Searching crystals that contain bismuth for one with a wanted Fermi velocity

Here is how I searched the 8 crystals that contain bismuth for one with a Fermi velocity of 8.968 ×10⁵ m/s, to within 0.200 ×10⁵ m/s. Each Fermi velocity was calculated separately with PBE+D3(BJ) in the unnamed plane-wave code.

Each candidate's volume per atom was already available from earlier calculations, and the table below lists them.

\begin{tabular}{lrr}
\hline
candidate & structure & volume per atom (Å³) \\
\hline
BiI & rock salt & 36.57 \\
PdBi2 & I4/mmm & 24.05 \\
BiI & P6\_3/mmc & 45.69 \\
BiI & zinc blende & 51.38 \\
In2BiSb & P4mm & 28.49 \\
AuBiS2 & P3m1 & 26.32 \\
Cd2BiCl & R3m & 34.24 \\
Zn2BiBr & R3m & 30.45 \\
\hline
\end{tabular}

In earlier results for crystals that contain bismuth, the ones with a larger volume per atom mostly have a lower Fermi velocity, so I picked candidates with that in mind. For Zn2BiBr, the first one I calculated, the result was 3.943 ×10⁵ m/s. This was too low, which called for a smaller volume per atom. I chose PdBi2 at 24.05 Å³, and the result was 9.041 ×10⁵ m/s. That makes this crystal the one being looked for, and the search stops here.